Among 12 films that contain aluminium, I search for an ionisation energy of 6.571 eV within 0.100 eV, using r2SCAN in VASP for one candidate after another. The calculations start from structures previously relaxed with PBEsol.

For each candidate, the band gap is available from earlier calculations:

| candidate | crystal structure | film | band gap (eV) |
|---|---|---|---|
| LaAlH6(11-20) | R-3m | 9.7 Å | 2.573 |
| Al3In2AsP4(11-20) | R3m | 6.0 Å | 0.807 |
| AlH3(010) | Pnnm | 11.0 Å | 3.445 |
| NbAlO4(100) | C2/m | 17.4 Å | 3.625 |
| ScAl2InN4(010) | – | 12 Å, Sc at the surface | 1.590 |
| AlAgSeS(010) | Cc | 4.1 Å | 2.949 |
| AlSb(110) | zinc blende | 8.7 Å | 0.929 |
| AlB2PN2(100) | Imm2 | 5.3 Å | 0.575 |
| LiAlF4(110) | – | 9 Å, F at the surface | 7.523 |
| Al2BiAs(11-20) | R3m | 8.5 Å | 0.882 |
| Al2B3SbN6(11-20) | – | 8 Å, Sb at the surface | 2.988 |
| Li3Al3H2F10(110) | – | 9 Å, H at the surface | 6.342 |

In earlier results for films that contain aluminium, the ionisation energy mostly rises with the band gap, so a larger band gap points to a higher ionisation energy. I picked candidates on that basis.

AlAgSeS(010) comes first, and its ionisation energy is 6.343 eV. The result is too low. I move to a larger band gap and try AlH3(010) (3.445 eV), which gives 6.578 eV. The target is met by AlH3(010), at 6.578 eV, after two runs.